Using PBEsol in VASP, we look for the share of Sc replaced by Mn at which ScS (rock salt) reaches a lattice parameter c of 5.0889 Å, allowing 0.0100 Å either way. Runs can only be done at the following settings: 0, 33.3, 66.7 and 100 %.

At 100 %, the first calculation gives 4.9547 Å.

With the first run at one end of the range and its value too low, the remaining choices all lie on one side. Running 33.3 % gives 5.1225 Å.

The target sits between 33.3 % and 100 %, so we go to 66.7 % and get 5.0870 Å.

This is close enough to the target of 5.0889 Å, which ends the search after three runs.

An interpolation between the runs puts exactly 5.0889 Å at roughly 64.9 %.